**Finding the biaxial strain in the (001) plane at which LaYSc2O6 (Cm) reaches a target mean nearest-neighbour distance**

Calculations with LDA in VASP 6.6.1 determine at which biaxial strain in the (001) plane the mean nearest-neighbour distance of LaYSc2O6 (Cm) reaches 2.0795 Å within 0.0005 Å. Runs exist for -1, 0, +1 and +2 % and for no other setting.

The calculation at 0 % comes first and gives 2.0852 Å. The value is too high. Since a single run gives no direction, a second run follows at +2 %, giving 2.0797 Å. The result matches the target of 2.0795 Å within tolerance, and no further runs are needed.